# Controlling the in-plane stress of ZrRu (CsCl type) with the biaxial strain in the (001) plane

The question is at which biaxial strain in the (001) plane the in-plane stress of ZrRu (CsCl type) reaches −5.8 GPa, within 1.0 GPa. I answered it with PBEsol calculations in VASP. The set of possible settings is fixed: -3, -1.5, +1.5 and +3 %.

At +1.5 %, the first calculation gives 5.5 GPa.

So far the value is too high. The next setting follows from the fact that more stretching needs more tensile stress, which points to −1.5 %. Its result is −5.7 GPa. The value is acceptably close to −5.8 GPa, so no further runs are needed.